The task is to find the biaxial strain in the (11-20) plane at which the static permittivity of Al2O3 (R-3c) reaches 11.0, within 0.1. Each run is a PBEsol calculation in the unnamed code. Only the settings -0.75, 0, +0.75 and +1.5 % are supported for runs.

The first run, at 0 %, gives 10.4.
With one result too low and no direction known, the next run goes to +1.5 %. It gives 11.0.
The target of 11.0 is met within the tolerance after two runs.